Among 11 crystals with the zinc-blende structure, the one sought has a density of 14.8 g/cm³, allowing 0.1 g/cm³. Its density is obtained candidate by candidate with RPBE+D3(BJ) in the unnamed code. The mean atomic mass of each candidate is already known:

\begin{tabular}{lr}
\hline
candidate & mean atomic mass (u) \\
\hline
AlN & 20.5 \\
GaSb & 95.7 \\
GaN & 41.9 \\
HgSe & 139.8 \\
HgS & 116.3 \\
InP & 72.9 \\
AuW & 190.4 \\
CuI & 95.2 \\
CdS & 72.2 \\
CdTe & 120.0 \\
ZnSe & 72.2 \\
\hline
\end{tabular}

For crystals with the zinc-blende structure, earlier results show that the density is mostly higher where the mean atomic mass is higher. This rule guides which candidate comes next.

InP comes first. Its density is 5.2 g/cm³. With the result too low, AuW is chosen for its higher mean atomic mass of 190.4 u. It returns 14.8 g/cm³. This is the crystal the search was looking for, found after two runs.